Which of 9 crystals that contain hafnium has a net spin moment per atom of 0.197 μB within 0.003 μB? Candidates calculated in turn with LDA using SIESTA. Before the runs, all structures had been relaxed with PBE+D3(BJ).

Known values of density of states near the Fermi level from previous calculations, per candidate:

| candidate | structure | DOS within 0.2 eV of the Fermi level (states/eV per atom) |
|---|---|---|
| HfVSe3S | P3m1 | 0.35 |
| HfVSe4 | P2/m | 0.53 |
| Hf2VSe6 | C2/m | 0.55 |
| HfVS4 | P-6m2 | 0.41 |
| HfVPtTe6 | P3m1 | 0.51 |
| Hf2VSe2S4 | Cm | 0.49 |
| Hf2VS6 | C2/m | 0.49 |
| HfVS4 | P2/m | 0.53 |
| ZrHfVSe6 | P3m1 | 0.57 |

Previous results for crystals that contain hafnium: higher density of states near the Fermi level, mostly larger net spin moment per atom. Used to order the candidates.

Start with Hf2VSe6: 0.130 μB. This is too low, so the next candidate has a higher density of states near the Fermi level: ZrHfVSe6, with 0.57 states/eV per atom. It gives 0.199 μB. That meets the target of 0.197 μB, so this crystal is the one looked for. Stopped after two runs.